**Searching films that contain tantalum for a wanted density of states near the Fermi level**

Which crystal should we pick? The candidates are 12 films that contain tantalum. The goal is a density of states near the Fermi level of 1.09 states/eV per atom, within 0.03 states/eV per atom. We compute the density of states near the Fermi level of each candidate separately, with r2SCAN in VASP.

The table below lists the mean nearest-neighbour distance for each candidate. These values come from earlier calculations.

```
candidate         crystal structure    film  mean nearest-neighbour distance (Å)
Ta2C(11-20)               CdI2 type   6.2 Å                                 2.12
HfTa2Ge6(001)                  C222   6.8 Å                                 2.65
Hf2TaC3(001)                   Immm  14.5 Å                                 2.22
Ta2WMo2(010)                   Fmmm   4.6 Å                                 2.62
Ta4InTe4Se4(001)              F-43m  11.0 Å                                 2.61
TiTaSi4(110)                   F222   6.2 Å                                 2.44
Zr2TaC2N(001)                I4/mmm   6.8 Å                                 2.20
TiTaRu2(110)                 P4/mmm   4.3 Å                                 2.56
TaAg(001)                    P4/nmm  12.1 Å                                 2.80
Ta2MoCN2(010)                  Amm2   9.1 Å                                 2.03
Ta2NbCN2(010)                  Amm2  18.3 Å                                 2.07
TaSi2C3(11-20)                 P3m1   8.5 Å                                 1.80
```

Among films that contain tantalum, a larger mean nearest-neighbour distance mostly goes with a higher density of states near the Fermi level. This guides our choice.

First up: HfTa2Ge6(001). We get a density of states near the Fermi level of 0.68 states/eV per atom.

Since the value is too low, a crystal with a larger mean nearest-neighbour distance is chosen next. This is TaAg(001), with 2.80 Å, and it gives 1.09 states/eV per atom.

That does it. TaAg(001) gives 1.09 states/eV per atom and meets the target of 1.09 states/eV per atom, after two runs.